Question: at which biaxial strain in its plane does the mean nearest-neighbour distance of MnBi2Te4 (single layer) reach 3.005 Å, within 0.006 Å? Calculations with PBEsol in VASP are used to find out. The available settings are 0, +1.5, +3 and +6 %, and no others can be run.

At +6 % the result is 3.016 Å. So far the value is too high. Known from physics: stretching a crystal usually moves its atoms apart. Next run uses +1.5 % and gives 2.971 Å. The runs at +1.5 % and +6 % bracket the target. A run at +3 % in between gives 2.986 Å. Neither +3 % nor +6 % comes within the tolerance, though 3.005 Å lies between their results and no setting lies between them. Nearest: +6 %, with 3.016 Å. Drawing a straight line between the results gives about +4.9 %.